Aim: find the pressure at which CaMg2HgO4 (R3m) has a change in volume per atom of −6.21 %, within 0.40 %, using PBE+D3(BJ) in VASP. Runs are possible only at 5, 10, 15 and 20 GPa.

At 15 GPa, the first run gives −8.80 %. That is too low, and one run does not show which way to go, so a second run follows at 10 GPa: −6.31 %. The target, −6.21 %, is reached within tolerance, so the search ends here after two runs.